The question here concerns MgSn3O4 (Amm2): what biaxial strain in the (001) plane brings its band gap to 2.28 eV, give or take 0.01 eV? Calculations with PBE0@PBE, carried out in GPAW, provide the answer. Before these calculations, the crystal structures had been relaxed with a different method, namely PBE+D3(BJ). The settings available for the runs are limited to -0.8, 0, +0.8 and +1.6 %.

A first calculation at 0 % returns 2.17 eV. So far the value is below the target. To learn which way to go, we make a second run at +0.8 %, and it returns 2.23 eV.

Drawing a straight line through the two latest results, we expect the target near +1.47 %. We therefore run at +1.6 %, the closest setting available, and obtain 2.28 eV. Since this is within the tolerance, no further runs are needed, and the search ends after three runs.

The runs described above are gathered in the table that follows, arranged in the order in which they were performed.

| strain (%) | band gap (eV) |
|---|---|
| 0 | 2.17 |
| 0.8 | 2.23 |
| 1.6 | 2.28 |